## Matching a wanted net spin moment per atom within crystals of space group Pmm2

I searched 9 crystals of space group Pmm2 for a net spin moment per atom of 0.255 μB, allowing 0.008 μB either way, calculating one candidate at a time with PBE in CP2K 2026.2. Earlier calculations give the volume per atom for all candidates. I list them below.

```
candidate  volume per atom (Å³)
KTiTeO                   27.783
Ti3Al3Ru2                15.132
KTiSO                    22.448
TiCo3Ni3W                11.719
ZrRuPb2O6                13.941
CoPtSiGe                 14.017
ZrHf2VO8                 10.881
KTiSeO                   24.356
TaFePb2O6                13.343
```

Among crystals of space group Pmm2, the earlier calculations mostly pair a larger volume per atom with a larger net spin moment per atom. I applied this rule only to crystals of space group Pmm2 when choosing the next candidate. I started with CoPtSiGe, whose net spin moment per atom came out as 0.121 μB. The result was below the target, so the next run was KTiSO, with its larger volume per atom of 22.448 Å³. It gave 0.250 μB. The value is close enough to 0.255 μB, so this crystal is the one I wanted, found after two runs.